Which of these 15 crystals of the WC type has a density of 4.2 g/cm³, within 0.4 g/cm³? We find out by calculating one candidate after another with PET-OMat-S in UPET 0.3.1.

Each candidate with its mean atomic mass, which we already have:

| candidate | mean atomic mass (u) |
|---|---|
| TiTe | 88 |
| VS | 42 |
| LuSc | 110 |
| HfTe | 153 |
| FePt | 125 |
| CoPt | 127 |
| NiPt | 127 |
| VAl | 39 |
| ZrTe | 109 |
| AlN | 20 |
| TaP | 106 |
| LiPt | 101 |
| AgPt | 151 |
| MnRu | 78 |
| TiCu | 56 |

For crystals of the WC type, earlier results point one way: a higher mean atomic mass mostly comes with a higher density. The choice of candidate follows this.

The first run, for LuSc, gives 6.8 g/cm³. Too high. So next a crystal with a lower mean atomic mass: TiTe, whose mean atomic mass is 88 u. It gives 6.8 g/cm³. Above target. Next is TiCu, with a lower mean atomic mass of 56 u. Result: 6.4 g/cm³. Since that is too high, we pick a crystal with a lower mean atomic mass, namely VAl at 39 u. It gives 4.4 g/cm³. This crystal meets the condition, and the search ends here.